The uniaxial stress of NaBr (rock salt) depends on the strain along [110] under uniaxial stress. We look for the setting that gives 0.521 GPa, within 0.050 GPa. Each run uses PBEsol in VASP 6.6.1. We restrict the search to the settings we can compute, which are -2, -1, +1 and +2 %.

We start at +1 %. The result is 0.267 GPa. Here more stretching needs more tensile stress. Our result is too low, so +2 % is the sensible next step. It yields 0.527 GPa. The result is within the tolerance, so no further run is needed. Between the runs, exactly 0.521 GPa lies at about +1.98 %.